We look for the biaxial strain in the (0001) plane at which Y2C (R-3m) has a Fermi velocity of 2.420 ×10⁵ m/s, within 0.010 ×10⁵ m/s, using PBEsol calculations in Elk. Calculations are available only at the following settings: -3, -2, -1 and 0 %.

At 0 %, the result is 2.232 ×10⁵ m/s. The opening run took the outermost setting and fell short of the target. This leaves a single direction open. Moving to -2 % gives 2.419 ×10⁵ m/s. After two runs, the setting -2 % gives 2.419 ×10⁵ m/s and meets the target of 2.420 ×10⁵ m/s.